Candidates are calculated one after another until one has a shear modulus of 56.99 GPa, within 3.00 GPa. The pool holds 11 crystals of two elements. The method is PET-OMat-S in UPET 0.3.1. Earlier calculations provide the mean nearest-neighbour distance for all candidates. The table gives them.

| candidate | mean nearest-neighbour distance (Å) |
|---|---|
| MnNi4 (I4/mmm) | 2.4712 |
| Ir5B4 (P6_3/mmc) | 2.1520 |
| CoCu (R-3m) | 2.4919 |
| WB2 (P6/mmm) | 1.9793 |
| Sn3As4 (P-43m) | 2.6885 |
| MnCo7 (P4/mmm) | 2.4743 |
| VSi2 (P6_422) | 2.4905 |
| Ag2Mo (Immm) | 2.7029 |
| NiCu7 (Fm-3m) | 2.5427 |
| MgTe (NiAs type) | 2.9876 |
| AlPt3 (Cu3Au type) | 2.7704 |

This search draws on earlier results for crystals of two elements. In those, the shear modulus was mostly lower when the mean nearest-neighbour distance was larger. The next candidate is chosen accordingly.

The search starts with Ag2Mo. The result is 36.00 GPa. The value is too low. The search moves to a smaller mean nearest-neighbour distance. For NiCu7, with 2.5427 Å, the result is 55.53 GPa. This crystal meets the target of 56.99 GPa. The search ends here.